The question addressed here is which pressure gives TlPbI2Br (Pmmm) an effective electron mass of 0.588 mₑ, to within 0.004 mₑ. Runs are carried out with GLLB-SC in GPAW. Prior to these calculations, all structures had been relaxed using r2SCAN. The set of permitted settings is limited to 0, 0.5, 1, 1.5 and 2 GPa, and any run must use one of these.

The search begins at 0.5 GPa, where the value is 0.625 mₑ. That is too high, but which way to go is not yet known from one run. A trial at 0 GPa gives 0.645 mₑ. Fitting a straight line to the last two results puts the target at roughly 1.43 GPa. The closest setting that can be used is 1.5 GPa, and it gives 0.587 mₑ. With this the target of 0.588 mₑ is met to within tolerance, and no further runs are needed.